In this section I look among 15 crystals of four elements for one whose band gap is 3.79 eV, to within 0.20 eV. Each candidate was calculated in turn with SCAN, using GPAW. The crystal structures used here had previously been relaxed with PBEsol.

The table below gives the mean atomic mass of every candidate, which was known before the search began.

| candidate | structure | mean atomic mass (u) |
|---|---|---|
| AlIn4SbAs4 | I-4 | 90.77 |
| Al4Ga2As5P | P3m1 | 54.41 |
| AlInSbAs | Pmm2 | 84.62 |
| Si3Ge5Pb3C | P3m1 | 90.08 |
| Li4ZnCdCl8 | F-43m | 34.94 |
| Hf2SiGeO8 | C2 | 48.81 |
| ScInAg2O4 | P-3m1 | 54.94 |
| Mg2ZnCdTe4 | Pm | 92.10 |
| RbLiTa2O6 | Pmm2 | 55.03 |
| Sr2TiSnO6 | P4/mmm | 43.78 |
| Zr2HfNbSe8 | Pmm2 | 90.47 |
| AlAgSeS | I2_12_12_1 | 61.47 |
| Al2GaInP4 | Cm | 45.30 |
| HfNi6Si3Ge3 | P-6m2 | 64.06 |
| GaInCu2O4 | P2/m | 46.95 |

For crystals of four elements, previous results indicate that the band gap is mostly smaller when the mean atomic mass is higher. This tells me which candidate to take next.

A first calculation, for Li4ZnCdCl8, gives 4.61 eV. As the value is too high, I went on to Al2GaInP4, whose mean atomic mass of 45.30 u is higher. The calculation gives 1.78 eV. From the last two results, a linear estimate gives a mean atomic mass of about 37.94 u for the target. The candidate left with the closest mean atomic mass is Sr2TiSnO6 (43.78 u), and it gives 2.41 eV. The search therefore ends without a match. Taken together with the rule I followed in choosing candidates, the results so far place the wanted crystal at a mean atomic mass between 34.94 u and 43.78 u, yet none of the candidates I have not tried falls in that interval. The nearest result came from Li4ZnCdCl8, at 4.61 eV.